This search asks which share of I replaced by Cl gives CuI (zinc blende) a Poisson's ratio of 0.38, with a tolerance of 0.01. The answer comes from a series of calculations with PBEsol in VASP. Only 0, 25, 50, 75 and 100 % are available as settings for the runs, and any answer must be chosen from among them.

At 75 %, the starting point of the search, the result is 0.40. That lies above the target, and one run alone cannot tell us the direction. A second run at 100 % gives 0.42. Using a straight line through the last two points, we estimate that the target lies at about 50 %. The run at 50 %, the nearest available setting, yields 0.38. The result lies within the tolerance, which means the search is finished. Reaching 0.38 took three runs.